Goal: a basal-plane lattice thermal conductivity at 300 K of 8.77 W/(m K) ± 0.40 W/(m K) among 11 crystals that contain copper. Candidates are calculated one by one (PBEsol, the unnamed code). From earlier calculations, the candidates have the following transverse speeds of sound.

| candidate | structure | transverse speed of sound (km/s) |
|---|---|---|
| CuInS2 | I-42d | 2.35 |
| Cu2AgPSe4 | I-42m | 1.91 |
| CuGeAsSe | R3m | 2.24 |
| Cu2HgGeTe4 | I-42m | 1.77 |
| Tl2CuAgTe4 | I-4 | 1.43 |
| Cu3SbTe4 | I-42m | 1.72 |
| InCuTe2 | I-42d | 1.85 |
| InCuSe2 | P-4m2 | 1.97 |
| InCuSe2 | P3m1 | 1.79 |
| Cu2AgAsSe4 | I-42m | 1.85 |
| Cu2AgSbSe4 | I-42m | 1.76 |

Earlier results for crystals that contain copper show that those with a higher transverse speed of sound mostly have a higher basal-plane lattice thermal conductivity at 300 K. This guides the choice.

First: CuGeAsSe, giving 14.71 W/(m K). Above the target, so a lower transverse speed of sound is needed: Cu2AgPSe4, at 1.91 km/s, gives 0.90 W/(m K). Too low, hence InCuSe2 (P-4m2), with transverse speed of sound 1.97 km/s, which is higher. It gives 8.82 W/(m K). This crystal is therefore the answer, found after three runs.